**Identifying which of the crystals of four elements meets a set mean nearest-neighbour distance**

Calculations with MACE-MPA-0 in MACE were run on one candidate at a time to find which of 11 crystals of four elements had a mean nearest-neighbour distance of 2.714 Å, within 0.030 Å. For each candidate, the mean atomic mass was known beforehand:

```
candidate          mean atomic mass (u)
BaYAg2O5 (P4/mmm)                  58.0
AlIn7AsP7 (Pm)                     70.2
HfTiCN (P3m1)                      63.1
LaFePtSi2 (I-4m2)                  89.2
ScAl6GaN8 (F-43m)                  24.3
CaAlCdSi2 (P3m1)                   47.1
ScGaInN3 (Cm)                      45.3
Zr4SeC2S (P-6m2)                   62.5
NiAg2PtMo4 (Pmm2)                 106.7
MgZn4SeS4 (R3m)                    49.3
TaNbAsP (Imm2)                     94.9
```

The choice was guided by earlier results for crystals of four elements: in most of them, a higher mean atomic mass came with a larger mean nearest-neighbour distance. The first calculation, for AlIn7AsP7, gave 2.537 Å. To bring the value up toward the target, TaNbAsP was taken next for its higher mean atomic mass of 94.9 u. The result was 2.544 Å. Being too low, the value called for a crystal with a higher mean atomic mass. NiAg2PtMo4, at 106.7 u, was chosen and gave 2.696 Å. This crystal was accepted as the one sought, which ended the search.